**Search over biaxial strain in the (001) plane for a target minimum direct gap in ZrHf3Se2S6 (Pm)**

For ZrHf3Se2S6 (Pm) we set out to find the biaxial strain in the (001) plane at which its minimum direct gap reaches 0.772 eV, within 0.006 eV, by calculation with optB86b-vdW in VASP. All calculations start from structures that had previously been relaxed with PBE+D3(BJ). Our runs are restricted to 0, +1.5, +3 and +4.5 %, which means any answer must come from among these points.

The first run, at 0 %, gave 0.649 eV. Since the first result was too low and had come from a setting at the edge of the range, every remaining candidate lay on a single side of it. The search moved to +1.5 %, and this run gave 0.710 eV. Following a straight line through the previous two results, we expected to meet the target at about +3.0 %. The closest available setting, +3 %, gave 0.759 eV. That step was in the right direction but fell short, and going on to +4.5 % gave 0.791 eV. The settings +3 % and +4.5 % are neighbours, and the target of 0.772 eV lies between their results, yet both miss it by more than the tolerance allows. The closest result came from +3 %, at 0.759 eV, and a linear interpolation suggests the target would be reached at about +3.6 %.

All of the runs described above appear in the next table, listed in the sequence in which they were made.

```
strain (%)  minimum direct gap (eV)
0                             0.649
1.5                           0.710
3                             0.759
4.5                           0.791
```